The aim of this search is to find the pressure at which the lattice parameter c of Ge2Sb2Te5 (P-3m1) reaches 16.9651 Å, within 0.0300 Å. The question is answered with rev-vdW-DF2 calculations in VASP. It should be kept in mind that the runs are restricted to the settings 0, 1, 2, 3 and 4 GPa.

The search begins at 4 GPa, where the result is 16.5903 Å. Pressure usually shortens the lattice parameters, as is known from physics. With the current value too low, this fixes the side on which the next setting lies, and 2 GPa was therefore run. Its result was 16.8177 Å. A straight line through the last two results reaches the target at about 0.7 GPa. The nearest available setting is 1 GPa, which gives 16.9695 Å. This result lies close enough to the target, so no further runs are needed.